## Finding the biaxial strain in the (001) plane that gives BiTeS (C2/m) a desired density

This section seeks the biaxial strain in the (001) plane at which BiTeS (C2/m) attains a density of 6.70 g/cm³, to within 0.02 g/cm³, using PBEsol as implemented in SIESTA. Calculations are available only at -2, -1, +1 and +2 %, so the answer can be given only in terms of these settings.

At -2 %, the initial run produces 7.19 g/cm³.

The value obtained so far is too high, and since stretching a crystal usually lowers its density, the next run was placed at +1 %, which gave 6.81 g/cm³.

From a straight line through the last two results, the target should be reached at about +1.9 %, and the run at the nearest available setting, +2 %, yields 6.70 g/cm³.

Since this agrees with the target of 6.70 g/cm³ within the tolerance, no further runs are needed.

All of the calculations mentioned in this section are gathered in the following table, which preserves the order in which they were made.

```
strain (%)  density (g/cm³)
-2                     7.19
1                      6.81
2                      6.70
```